At which biaxial strain in the (0001) plane does the mean nearest-neighbour distance of BN (P-6m2) come to 1.3941 Å, within 0.0040 Å? This is answered by rev-vdW-DF2 calculations carried out in VASP 6.6.1. The settings available for runs are limited to -4.5, -3, -1.5 and 0 %.

Starting at 0 %, the result is 1.4495 Å. It is known that stretching a crystal usually moves its atoms apart. With the current value too high, -1.5 % was therefore chosen next, and 1.4278 Å was obtained. A linear estimate from the last two runs puts the target near -3.8 %. At -4.5 %, the closest setting available, 1.3843 Å is obtained. The target lies between the results at -4.5 % and -1.5 %, so -3 % is tried next. It gives 1.4060 Å. No setting meets the target. The target of 1.3941 Å lies between the results for the neighbouring settings -4.5 % and -3 %, but neither result is within the tolerance. The closest is -4.5 %, with 1.3843 Å. A straight-line interpolation between the two reaches the target at about -3.8 %.